The question is which of 14 crystals of space group P3m1 that contain tin has a minimum optical phonon frequency of 50 cm⁻¹, to within 2 cm⁻¹. The minimum optical phonon frequency is calculated for one candidate at a time with UPET at the PET-MAD-S 1.6 level.

The bulk modulus of every candidate is already known from previous calculations. The values are as follows.

\begin{tabular}{lr}
\hline
candidate & bulk modulus (GPa) \\
\hline
Al5GeSn2 & 55.7 \\
GeSn2Pb & 42.4 \\
AgPdSnSb & 71.3 \\
SiSn2Pb & 43.5 \\
AgAuPd2Sn & 108.1 \\
CuPdSnSb & 87.8 \\
AuPdSnSb & 75.7 \\
Si6Ge9Sn & 71.2 \\
InAuPdSn & 89.4 \\
Si2Ge2SnC & 86.5 \\
SnPb2TeS2 & 49.2 \\
InAgAuSn & 65.7 \\
CsRbSnF6 & 27.6 \\
Si11Sn & 81.6 \\
\hline
\end{tabular}

For crystals of space group P3m1 that contain tin, previous results indicate that the minimum optical phonon frequency tends to be higher when the bulk modulus is higher. This tendency informs which candidate is tried. We begin with AgAuPd2Sn, which gives 66 cm⁻¹. To lower the result, a candidate with a lower bulk modulus is needed, and InAuPdSn (89.4 GPa) is calculated next, giving 79 cm⁻¹. Against expectation, InAuPdSn lies further from the target than before, which shows that the bulk modulus alone does not decide the outcome. We proceed with the search. Being too high, the result points towards a lower bulk modulus. The choice falls on Al5GeSn2 (55.7 GPa), which gives 50 cm⁻¹. This crystal therefore meets the requirement, and the search is complete.